Out of 13 single layers, I want one whose electron affinity comes to 2.661 eV within 0.100 eV. The calculations use HSE06 in VASP 6.6.1, and I do them for one candidate at a time. The crystal structures were relaxed beforehand with PBE.

I collected the band gap of the candidates from earlier calculations in the following table.

| candidate | band gap (eV) |
|---|---|
| BP | 1.399 |
| AuI | 3.135 |
| ZrSn3S8 | 1.634 |
| Zr2TeSe3 | 0.881 |
| Bi2Sb2Te3SeS2 | 1.000 |
| CdSnBr6 | 3.058 |
| MgSnI4Br2 | 2.092 |
| LiAlCl4 | 6.011 |
| GeI2 | 2.812 |
| Hf3SeS5 | 1.852 |
| ZnHgI4 | 2.946 |
| CrMoGe2Te6 | 0.877 |
| ZnCdBr4 | 4.528 |

Earlier results for single layers show that those with a larger band gap mostly have a smaller electron affinity. This relation guides the choice among the candidates. First run: Hf3SeS5, giving 4.853 eV. Above the target, so next comes ZnCdBr4, whose band gap is larger at 4.528 eV. It gives 3.466 eV. That is too high, so the next candidate should have a larger band gap. I chose LiAlCl4, whose band gap is 6.011 eV. It gives 2.596 eV. The result meets the target value 2.661 eV, so this is the crystal I was looking for.